The maximum zone-centre phonon frequency without LO shift of 10 crystals that contain aluminium is to be calculated with PET-OMat-S in UPET, one candidate at a time, until one meets 700.9 cm⁻¹ within 20.0 cm⁻¹.

The mean nearest-neighbour distance of each candidate is known from earlier calculations and is listed in the following table.

```
candidate   structure  mean nearest-neighbour distance (Å)
Nb2Al3Ni     P6_3/mmc                                2.580
Ti2AlGa          Pmmm                                2.807
Y3Al2GaN6        P3m1                                2.025
Al3As8P3          P-6                                2.389
Ta2AlCo          Pmmm                                2.728
Al2Ga2InP5      I-4m2                                2.408
Al10CoMo          R-3                                2.692
TiTaAl4          F222                                2.733
Al2GaCu2         P3m1                                2.483
MgAl4CoO8       F-43m                                1.940
```

Earlier results for crystals that contain aluminium show that those with a larger mean nearest-neighbour distance mostly have a lower maximum zone-centre phonon frequency without LO shift, and this guided the choice of candidates.

The first calculation, for Ta2AlCo, yields 346.4 cm⁻¹.

With the result too low, the search moves to Y3Al2GaN6, whose mean nearest-neighbour distance of 2.025 Å is smaller, and obtains 762.6 cm⁻¹.

The value exceeds the target, so the next candidate has a larger mean nearest-neighbour distance. This is Al3As8P3, with 2.389 Å, and it gives 389.6 cm⁻¹.

Taken together, the results so far and the rule that guided the search place the wanted crystal at a mean nearest-neighbour distance between 2.025 Å and 2.389 Å, yet none of the candidates still untried falls in that interval. The closest result came from Y3Al2GaN6, at 762.6 cm⁻¹, and the search ends here after three runs.